In2Ge2O7 (C2/m): band gap against pressure

The workflow varies the pressure for In2Ge2O7 (C2/m). It stops when the calculated band gap is within 0.02 eV of 4.48 eV. All runs use mBJ in VASP 6.6.1. PBE was used for an earlier relaxation of the crystal structures. The available settings are limited to 0, 2.5, 5, 7.5 and 10 GPa.

The search starts at 2.5 GPa. The result is 4.18 eV. The target is higher than this result. A second point is needed to find the direction. At 5 GPa, the value is 4.32 eV. A straight line through the last two runs reaches the target at about 7.9 GPa. The nearest available setting is 7.5 GPa. The run at 7.5 GPa gives 4.45 eV. The value approached the target but did not reach it. The setting is moved further, to 10 GPa. There the value is 4.54 eV. The target of 4.48 eV lies between the results for 7.5 GPa and 10 GPa. These two settings are neighbours in the available range. Neither result is within the tolerance. The closest is 7.5 GPa, with 4.45 eV. A straight line between the two results reaches the target at about 8.3 GPa.

The table that follows gives all runs in the sequence in which they were carried out.

```
pressure (GPa)	band gap (eV)
2.5	4.18
5	4.32
7.5	4.45
10	4.54
```